**Adjusting the pressure to obtain the required volume per atom in Sc2GeTe3Se (Imm2)**

This section determines, by r2SCAN calculations in the unnamed code, the pressure that brings the volume per atom of Sc2GeTe3Se (Imm2) to 27.573 Å³ with a tolerance of 0.050 Å³. Calculations can be run only at the following settings: 0, 0.5, 1 and 1.5 GPa.

Starting at 0 GPa yields 28.069 Å³. The value so far is too high. Since pressure lowers the volume per atom, the next setting lies on the side this indicates, and 1 GPa gives 27.434 Å³. The target therefore lies between the results at 0 GPa and 1 GPa, so the next run is at 0.5 GPa, between the two. It gives 27.705 Å³. None of the available settings gives a result within tolerance. The nearest is 0.5 GPa, at 27.705 Å³. The target, 27.573 Å³, lies between the results for the neighbouring settings 0.5 GPa and 1 GPa, and a straight line between these reaches it at about 0.74 GPa.